## How the thickness of a film with (11-20) faces can be chosen to give Al2CO (P-6m2) a set electron affinity

We now ask at which thickness of a film with (11-20) faces the electron affinity of Al2CO (P-6m2) reaches 2.634 eV, to within 0.020 eV, and we answer this with calculations using PBE in CP2K 2026.2. All crystal structures had first been relaxed with LDA, and the calculations were then carried out on those structures. We should keep in mind that runs are possible only at 3.4, 5.1, 6.9 and 8.6 Å.

The first run, at 8.6 Å, gives 2.509 eV. A value that is too low at an end of the range tells us which way to go, since settings exist on one side only. The next step is 5.1 Å, and this run gives 2.794 eV. Because the target sits between the results at 5.1 Å and 8.6 Å, we next try 6.9 Å, between those settings, and find 2.634 eV. Since this is within the tolerance of the target, the search ends at this point.

The table below collects all of the runs just described, listed in the order in which they were carried out.

| thickness (Å) | electron affinity (eV) |
|---|---|
| 8.6 | 2.509 |
| 5.1 | 2.794 |
| 6.9 | 2.634 |